## Search over thickness of a film with (110) faces for a prescribed mean nearest-neighbour distance of MgSe (zinc blende)

Using MACE with MACE-MPA-0, we determined which thickness of a film with (110) faces brings the mean nearest-neighbour distance of MgSe (zinc blende) to 2.5350 Å, allowing a deviation of 0.0006 Å. Runs are available at 4.2, 6.3, 8.4 and 10.5 Å and at no other settings.

Starting at 10.5 Å, we obtain 2.5476 Å.

Since the first run was made at an extreme setting and the value obtained was too high, the remaining settings all lie on one side. Of these, 6.3 Å is the next, and it gives 2.5335 Å.

The target therefore lies between the results at 6.3 Å and 10.5 Å, so 8.4 Å, which lies between them, was tried next. It gives 2.5349 Å.

This meets the target within the tolerance, and the search is therefore complete.